The target is a minimum direct gap of 0.342 eV, within 0.060 eV. The candidates are 10 crystals that contain cadmium. They are calculated one after the other with PBE+D3(BJ) in GPAW. These calculations start from structures already relaxed with PBEsol.

The following table gives the mean atomic mass, known in advance, for all candidates:

| candidate | structure | mean atomic mass (u) |
|---|---|---|
| ZnCdSi2O6 | R3 | 33 |
| MgCdTeS | P3m1 | 74 |
| Mg6Cd2Se3S5 | P3m1 | 48 |
| MgZnCd2Se4 | P3m1 | 79 |
| CdHgSnTe4 | I-4 | 135 |
| ZnCd7S8 | P3m1 | 69 |
| MgZn2CdO4 | Amm2 | 41 |
| Zn3CdTe4 | Cm | 102 |
| Cd2SiGeN4 | P2_1 | 48 |
| CdHgS2 | P-4m2 | 94 |

The choice is guided by earlier results. For crystals that contain cadmium, a higher mean atomic mass mostly means a smaller minimum direct gap.

The first candidate is MgCdTeS. Its minimum direct gap comes out at 0.690 eV. Too high. Next comes CdHgS2, whose mean atomic mass is higher at 94 u. Its result is 0.349 eV. The result matches the target within the tolerance. The search ends with this crystal after two runs.